This search covers 9 crystals that contain strontium. The aim is an elastic constant C44 of 98 GPa, with a tolerance of 3 GPa, and the elastic constant C44 is computed with SevenNet-l3i5 in SevenNet 0.13.0 for one candidate at a time. Below are the values of volume per atom for all candidates, as obtained in earlier calculations.

```
candidate                  volume per atom (Å³)
CsSrNbWO6 (F-43m)                          14.1
Sr4Al6O13 (I-43m)                          16.7
SrLiAl (P6_3/mmc)                          28.3
SrTiO3 (cubic perovskite)                  12.3
SrCd (CsCl type)                           33.9
SrGa2Ge2O8 (P-3)                           15.8
SrZrO3 (cubic perovskite)                  14.8
SrHfO3 (cubic perovskite)                  14.2
Sr2NF (Fd-3m)                              19.3
```

We let earlier results guide the search. For crystals that contain strontium, those with a larger volume per atom have mostly shown a lower elastic constant C44.

We started with SrCd, which gives 16 GPa. The result is below the target, which points to a crystal with a smaller volume per atom. Next is CsSrNbWO6 (14.1 Å³), giving 47 GPa. That is too low, so the next candidate should have a smaller volume per atom. We chose SrTiO3, whose volume per atom is 12.3 Å³, and it gives 99 GPa. This is within the tolerance, so this crystal is the one sought.